How biaxial strain in the (001) plane controls the volume per atom of PtIrO4 (Pmmm)

At what biaxial strain in the (001) plane does the volume per atom of PtIrO4 (Pmmm) reach 11.049 Å³, within 0.010 Å³? Calculations with PBE in VASP answer this. Each run must use one of the listed settings. These are -1.5, -1, -0.5 and 0 %.

Run one is at 0 %. It yields 11.132 Å³.
We know that stretching a crystal usually gives it more volume. The current value is too high. This points to −0.5 % as the next setting. The result is 11.052 Å³.
This is within the tolerance. The search ends.